# Dependence of the lattice parameter c of MgZn2O3 (P3m1) on share of Zn replaced by Cd

At which share of Zn replaced by Cd does the lattice parameter c of MgZn2O3 (P3m1) come to 8.748 Å, within a tolerance of 0.040 Å? This is established through calculations with SevenNet-l3i5 using SevenNet 0.13.0. Only the settings 0, 25, 50, 75 and 100 % are accessible to calculation.

An initial calculation at 0 % yields 7.981 Å.

The search began at the edge of the range of settings, where the computed value proved too low. All remaining candidates lie on a single side, and among them 25 % is examined next, with a result of 8.167 Å.

The last run approached the target but did not reach it. Continuing in the same direction, a calculation at 50 % returns 8.326 Å.

The direction of the last step was correct, but its size was insufficient, so a run at 75 %, beyond the previous setting, follows. It gives 8.569 Å.

Drawing a straight line through the two most recent runs gives an estimate of about 93 %. Of the available settings, 100 % lies nearest, and the run there gives 8.756 Å.

With 8.756 Å at 100 %, the target is reached. The search thus concluded after five runs.